Goal: among 8 crystals with the zinc-blende structure, find one with a transverse speed of sound of 1.3 km/s within 0.1 km/s. Each candidate is calculated in turn with r2SCAN+D3(BJ) using GPAW 26.7.0.

Known values of mean atomic mass for the candidates are as follows.

```
candidate  mean atomic mass (u)
ZnS                        48.7
BP                         20.9
HgSe                      139.8
CdSe                       95.7
CdS                        72.2
InP                        72.9
ZnSe                       72.2
HgTe                      164.1
```

Guiding the choice is a trend from earlier results for crystals with the zinc-blende structure: those with a higher mean atomic mass mostly have a lower transverse speed of sound.

A first calculation, for InP, returns 2.7 km/s. With the value too high, CdSe is tried next for its higher mean atomic mass of 95.7 u. Result: 1.6 km/s. Since the result exceeds the target, HgSe follows, with a higher mean atomic mass of 139.8 u, and yields 1.3 km/s. The search ends here, after three runs: this crystal meets the target, 1.3 km/s.